This page records a search for the pressure that gives HfTiSiSnO8 (I-4m2) a density of 6.07 g/cm³, within 0.02 g/cm³. All runs were made with SevenNet-0 in SevenNet. Runs may be carried out at 0, 4, 8, 12 and 16 GPa, and at no other settings.

A first run at 0 GPa gives 5.96 g/cm³. It is known that pressure raises the density. With the current value too low, the search was therefore moved to 4 GPa, which gave 6.07 g/cm³. With this, the target of 6.07 g/cm³ is met within the tolerance, and the search is ended.